## Which of the films that contain tin has the wanted surface energy?

Consider 10 films that contain tin. Using PBEsol in VASP 6.6.1, we calculate the surface energy candidate by candidate until one reaches 1.11 J/m² within 0.03 J/m². The table below lists, for each candidate, the mean nearest-neighbour distance obtained in earlier calculations.

```
candidate,crystal structure,film,mean nearest-neighbour distance (Å)
ZnSnBi2(11-20),R3m,9.2 Å,2.770
ZnSi2SnO6(001),C2/c,7.7 Å,1.700
IrSnO4(110),I4_1md,9.3 Å,1.972
Sr2TiSnO6(100),I4/m,11.2 Å,2.046
HfSnS4(100),P2_1,12.4 Å,2.446
CuAgSn(001),I4/mmm,6.3 Å,2.685
InAg2Sn(010),P2_1/m,4.9 Å,2.863
SnO2(110),rutile,10.1 Å,2.029
Ni2AgSn(110),Heusler,8.6 Å,2.593
Cu3Sn(100),Pmmn,6.4 Å,2.603
```

Earlier results for films that contain tin show that mean nearest-neighbour distance and surface energy mostly move in opposite directions, so that a larger mean nearest-neighbour distance tends to go with a smaller value of surface energy. We use this to guide the choice among the candidates.

The search opens with InAg2Sn(010), whose surface energy is 0.62 J/m².

The value lies below the target, so the next candidate should have a smaller mean nearest-neighbour distance. We take Ni2AgSn(110), with 2.593 Å, and obtain 1.26 J/m².

A straight line through the last two results puts the target at a mean nearest-neighbour distance of about 2.656 Å. Of the candidates left, CuAgSn(001) comes nearest with 2.685 Å, and it gives 0.56 J/m².

A linear estimate from the last two points places the target at a mean nearest-neighbour distance of roughly 2.613 Å. We therefore take Cu3Sn(100) (2.603 Å), the nearest of those left, and obtain 1.10 J/m².

We have therefore found the crystal we were looking for, after four runs in total.